The question here is which thickness of a film with (10-10) faces brings the electron affinity of CdSe (wurtzite) to 4.85 eV, with a tolerance of 0.04 eV. The runs were done with LDA in GPAW 26.7.0. Keep in mind that runs can be done only at 3.7, 7.4, 11.1 and 14.8 Å.

At 11.1 Å, the first result is 4.75 eV.
The result lies too low. A single run shows no direction, so we add one at 14.8 Å, giving 4.87 eV.
This result is close enough to 4.85 eV, so we stop here.